Target for this search: a band gap of 3.518 eV, within 0.200 eV, among 9 crystals of space group C2/m. Candidates are calculated in turn with r2SCAN in the unnamed code.

Listed here is mean nearest-neighbour distance for the candidates, as found in earlier calculations.

```
candidate,mean nearest-neighbour distance (Å)
ScAlIn2O6,1.959
Al2O3,1.786
WMo7N8,2.154
Mg2C3,1.687
Pb2TeSe,3.109
La2ScInO6,2.147
Ta6Nb,2.846
Hf2Ta3,2.872
ThZr2O6,2.068
```

Guiding the choice is a rule from earlier results for crystals of space group C2/m: as mean nearest-neighbour distance rises, band gap mostly falls.

A first calculation on ThZr2O6 yields 5.019 eV. Since the result is above the target, WMo7N8 is chosen next for its larger mean nearest-neighbour distance of 2.154 Å. Its result is 0.000 eV. Joining the last two results by a straight line gives a mean nearest-neighbour distance of about 2.094 Å. La2ScInO6, with 2.147 Å, is nearest among those left and yields 4.738 eV. After three runs, the search has not found the wanted crystal. The results so far, together with the rule that guided the search, place its mean nearest-neighbour distance between 2.147 Å and 2.154 Å, yet none of the untried candidates falls in that range. The closest result came from La2ScInO6, with 4.738 eV.